To find the thickness of a hydrogen-capped film with (110) faces that gives GeSn (zinc blende) a band gap of 0.91 eV (within 0.05 eV), I ran VASP 6.6.1 with vdW-DF-cx at several settings. I didn't relax the structures with the method used here. They had been relaxed with PBEsol beforehand. Keep in mind that the settings are limited to 4.3, 6.5, 8.7 and 10.8 Å.

I began with a run at 8.7 Å. It came out at 0.68 eV. That is too low. One run doesn't tell which way to go, so I ran a second one at 4.3 Å. It gave 1.49 eV.

4.3 Å and 8.7 Å give results on either side of the target. So I went to 6.5 Å in between, which gave 0.92 eV. This lies within the tolerance of the target. The search took three runs.